Target: volume per atom of Ga5InSb3As3 (Cm) equal to 27.3 Å³ ± 0.1 Å³, varying the share of As replaced by P. Method: PBE, run in VASP 6.6.1. Runs can be performed at 0, 33.3, 66.7 and 100 %, and at no other setting.

Starting at 66.7 %, the result is 26.7 Å³. This is too low. A single run does not show the direction of change, so a second run is made at 0 %, giving 27.8 Å³. A straight line through the two most recent runs puts the target at roughly 30 %. The next run uses 33.3 %, the closest possible setting, and yields 27.2 Å³. The tolerance is met, and no further runs are needed. The search took three runs.

The runs are summarized in the following table, in chronological order.

```
share replaced (%)  volume per atom (Å³)
66.7                                26.7
0                                   27.8
33.3                                27.2
```